Selecting one of the crystals that contain iron by its density

Among 10 crystals that contain iron, I looked for one with a density of 8.4 g/cm³ within 0.2 g/cm³, calculating the density with EAM in LAMMPS for one candidate at a time. For all candidates the mean atomic mass is available beforehand. I list it in the following table.

```
candidate   structure  mean atomic mass (u)
Fe3Pd4Pt       I4/mmm                    99
Fe2Co2Pd3        I4mm                    78
Fe2Co3Pd3       P-4m2                    76
Fe6CoNi          Amm2                    57
Fe3Ni5Pt4        Pmmm                   103
Zr2FeNi3         R-3m                    69
FeNi3Pd3Pt      P-4m2                    93
Fe3Ni4Pt       I4/mmm                    75
FeNi2Pt2         Imm2                   113
Fe3Cu5           P4mm                    61
```

Earlier results for crystals that contain iron show that those with a higher mean atomic mass mostly have a higher density. I used this trend to guide the choice of candidates.

The first candidate was Fe2Co3Pd3, for which I obtained a density of 9.8 g/cm³.

This is too high, so I turned to a crystal with a lower mean atomic mass: Fe3Cu5, whose mean atomic mass is 61 u. It gave 8.5 g/cm³.

With this result inside the tolerance, I identified this crystal as the one sought.